To identify which of 11 crystals that contain copper reaches a longitudinal speed of sound of 5.72 km/s, within 0.09 km/s, the candidates are calculated in turn with PET-OMat-S in UPET 0.3.1.

Values of the mean atomic mass are known for all candidates and are summarised below.

```
candidate            mean atomic mass (u)
In3Cu2Au2Sn (Pmm2)                  123.0
CuCl (zinc blende)                   49.5
Cu3Ir (I4/mmm)                       95.7
AlCu2Ir (R3m)                        86.6
GaCuHg2Se4 (I-4)                    106.3
Na2Cu2MoO6 (C2/m)                    33.2
NiCu3Ru (I4mm)                       70.1
VCuGe2O6 (R3)                        35.6
TiZnCu2Se2S2 (Ama2)                  57.8
MgCdCu2O4 (Pm)                       41.0
Ti4CoNiCu2 (P2_1/m)                  54.5
```

Earlier results for crystals that contain copper show that a higher mean atomic mass mostly goes with a lower longitudinal speed of sound. This is used to guide the choice. The first candidate is NiCu3Ru, for which a longitudinal speed of sound of 5.19 km/s is obtained. As the value is too low, Ti4CoNiCu2 is calculated next, its mean atomic mass being lower at 54.5 u. The result is 5.73 km/s. The target is met by this crystal, so no further candidates are examined.